# Reaching a wanted ionisation energy in Sn3Se2S4 (single layer) by adjusting the biaxial strain in its plane

The question for Sn3Se2S4 (single layer) is this: at which biaxial strain in its plane does its ionisation energy come to 6.34 eV, within 0.02 eV? Calculations with PBEsol+D3 in GPAW 26.7.0 will tell us. The starting point for these calculations was a set of structures already relaxed with r2SCAN. In answering this, we are restricted to the settings at which a run can be made, namely 0, +0.75, +1.5 and +3 %.

Starting at 0 %, we obtain 6.15 eV. A value that is too low at an end of the range tells us which way to go, since settings exist on one side only. The next step is +0.75 %, and this run gives 6.22 eV. By a linear estimate from the last two runs, the target should lie at about +2.04 %. The run at +1.5 %, the nearest setting available, gives 6.27 eV. A straight line through the last two runs reaches the target at about +2.55 %. The nearest available setting is +3 %, which gives 6.38 eV. The neighbouring settings +1.5 % and +3 % give results on either side of the target of 6.34 eV, yet neither falls within the tolerance. The closer of the two is +3 %, with 6.38 eV, and a straight line between the two results would reach the target at about +2.45 %.